**Finding the pressure that gives SnPbSeS (R3m) a chosen mean nearest-neighbour distance**

At what pressure does the mean nearest-neighbour distance of SnPbSeS (R3m) reach 2.8783 Å, within 0.0020 Å? We answer this with calculations using PBEsol in ABINIT 10.8.3. Only the following settings are available for runs: 0, 1, 2 and 3 GPa.

At 0 GPa, the starting point, the result is 2.9253 Å. At this stage the value is too high. Physics helps with the next step: pressure usually brings the atoms closer together. We therefore choose 1 GPa, which gives 2.9080 Å. From a straight line through the last two points we estimate 2.7 GPa. The closest setting available is 3 GPa, giving 2.8778 Å. Since this is within the tolerance, the search is finished after three runs.